Setting the density of CoNi2S4 (spinel) by pressure

Task: find the pressure at which the density of CoNi2S4 (spinel) reaches 5.38 g/cm³, within 0.02 g/cm³. Calculations use r2SCAN in the unnamed code. Results can be obtained only for 0, 4, 8 and 12 GPa.

First run, at 0 GPa: 4.99 g/cm³. The last result was too low. The next step follows because pressure raises the density. It is 8 GPa, which gives 5.26 g/cm³. By a straight line through the last two results, the target lies at about 11.6 GPa. Closest setting: 12 GPa. It gives 5.37 g/cm³. The target was 5.38 g/cm³. This result is within the tolerance, so the search stops.